## Tuning the volume per atom of Cu2Te (P6/mmm) by pressure

This study addressed the pressure required for a volume per atom of 20.22 Å³ in Cu2Te (P6/mmm), within 0.20 Å³. The volume per atom was calculated with r2SCAN+rVV10 using the unnamed code. Only the settings 0, 0.3, 0.7, 1.5, 3, 5, 7.5 and 10 GPa were available for the calculations.

At 0.7 GPa, the initial run resulted in 21.34 Å³. It is known that pressure lowers the volume per atom. As the current value was too high, 1.5 GPa was tried next and yielded 20.89 Å³.

A straight line through the last two runs reached the target at about 2.69 GPa. The nearest available setting, 3 GPa, gave 20.23 Å³. This met the target of 20.22 Å³ within the tolerance, completing the search after three runs.

For reference, the complete set of runs is tabulated below in the order of execution.

| pressure (GPa) | volume per atom (Å³) |
|---|---|
| 0.7 | 21.34 |
| 1.5 | 20.89 |
| 3 | 20.23 |